Using VASP with r2SCAN+rVV10, runs at several settings were made to find the pressure at which the band gap of LiScF4 (R-3m) is 6.565 eV, within 0.004 eV. For the structures, I used geometries that had been relaxed earlier with PBE. Only the settings 0, 1.5, 3 and 6 GPa were available for the runs.

The search begins at 0 GPa, where the result is 6.585 eV.

Run one used an end setting and came out too high. That leaves settings on one side only. Next is 1.5 GPa, which gives 6.563 eV. Since this result lies within the tolerance, the search was complete after two runs.